# Picking a crystal by its effective electron mass from crystals of 5 elements

Among 10 crystals of 5 elements, we want one whose effective electron mass comes to 0.277 mₑ, within 0.020 mₑ. The calculations use PBE in GPAW 26.7.0, one candidate at a time. Earlier calculations give us the band gap of every candidate, listed here:

| candidate | band gap (eV) |
|---|---|
| HfSiGeSn3N8 (Pm) | 1.0 |
| NaLiNbSbS6 (R3) | 0.6 |
| KScHfSnO6 (Pm) | 2.6 |
| Al6GaInB4As12 (P1) | 0.5 |
| MgZnCd2Te3Se (Pmm2) | 0.9 |
| LaScAlBiO6 (R3) | 2.4 |
| MgZn2CdTe3Se (Pm) | 0.9 |
| BaSrTiSnO6 (Pmm2) | 2.5 |
| Al2GaB3P3N3 (P31m) | 1.0 |
| ZrHfGeSnO8 (I-4) | 3.3 |

Earlier results tell us something useful about crystals of 5 elements: when the band gap is larger, the effective electron mass is mostly larger as well. This guides which candidate we pick.

Our first candidate, LaScAlBiO6, gives 1.165 mₑ. That is too high, so next we try a crystal with a smaller band gap: Al6GaInB4As12, whose band gap is 0.5 eV. It gives 0.120 mₑ. To bring the value up, we go to a crystal with a larger band gap: Al2GaB3P3N3, at 1.0 eV. This gives 0.272 mₑ. So this is the crystal we were looking for, and the search stops here after three runs.